# Tuning the effective electron mass of ZnCdW2O8 (P2) by strain along [010] under uniaxial stress

Target: effective electron mass of ZnCdW2O8 (P2) equal to 1.522 mₑ ± 0.030 mₑ, varying the strain along [010] under uniaxial stress. Method: LDA, run in SIESTA. Runs can be performed at -3, 0, +1.5 and +3 %, and at no other setting.

At 0 % the calculation yields 1.855 mₑ. Since the result lies above the target and one run fixes no direction, a further run is made at +1.5 %. It yields 1.674 mₑ. A straight line through the last two runs reaches the target at about +2.8 %. The nearest available setting is +3 %, which gives 1.543 mₑ. At +3 %, with 1.543 mₑ, the target of 1.522 mₑ is met after three runs.

The runs are summarized in the following table, in chronological order.

| strain (%) | electron mass (mₑ) |
|---|---|
| 0 | 1.855 |
| 1.5 | 1.674 |
| 3 | 1.543 |